Biaxial strain in the (0001) plane required for a given density of AlBN2 (P3m1)

Target: density of AlBN2 (P3m1) equal to 3.44 g/cm³ ± 0.02 g/cm³, varying the biaxial strain in the (0001) plane. Method: r2SCAN, run in the unnamed plane-wave code. Runs can be performed at -3, -1.5, 0, +1.5 and +3 %, and at no other setting.

The search begins at -3 %, where the value obtained is 3.53 g/cm³. The current result is too high, and stretching a crystal usually lowers its density. The search therefore moves to 0 %. Result: 3.35 g/cm³. A straight line through the last two runs reaches the target at about -1.5 %. The nearest available setting is -1.5 %, which gives 3.44 g/cm³. The tolerance is met, and no further runs are needed. The search took three runs.